The aim is to find the strain along [11-20] under uniaxial stress at which FeI2 (CdI2 type) has a volume per atom of 31.431 Å³ (within 0.020 Å³), using r2SCAN+rVV10 calculations carried out with VASP 6.6.1. Runs are restricted to -1, 0, +1 and +2 %.

A value of 31.100 Å³ is obtained in the first run, at 0 %.

It is known that stretching a crystal usually gives it more volume. With the current value too low, +1 % is chosen next and yields 31.259 Å³.

From a straight line through the two most recent results, the target should be met at roughly +2.1 %. At +2 %, the nearest available setting, the result is 31.418 Å³.

Since this is within the tolerance, no further runs are needed, and the search is complete after three runs.